Using VASP with r2SCAN, I went through 14 crystals of space group Fm-3m that contain molybdenum one at a time to find one with a mean nearest-neighbour distance of 2.70 Å, within 0.03 Å.

The candidates, with their mean atomic mass, which is known already:

| candidate | mean atomic mass (u) |
|---|---|
| AlMo3 | 79 |
| Ba2CaMoO6 | 51 |
| CsIn2MoF6 | 57 |
| Nb3Mo | 94 |
| CaMoPb2O6 | 65 |
| Ba2ZnMoO6 | 53 |
| RbIn2MoF6 | 53 |
| Sr2WMoO6 | 55 |
| K3MoI6 | 97 |
| Sr2MnMoO6 | 42 |
| V3Mo | 62 |
| Mo3Si | 79 |
| Ba2MgMoO6 | 49 |
| WMoO6 | 47 |

Guide for the choice: in earlier results for crystals of space group Fm-3m that contain molybdenum, those with a higher mean atomic mass mostly also have a larger mean nearest-neighbour distance.

First candidate: Sr2WMoO6. Its mean nearest-neighbour distance comes out at 2.14 Å.

That's too low, so next is a crystal with a higher mean atomic mass: AlMo3, at 79 u. It gives 2.71 Å.

With 2.71 Å, AlMo3 meets the target. The search took two runs in all.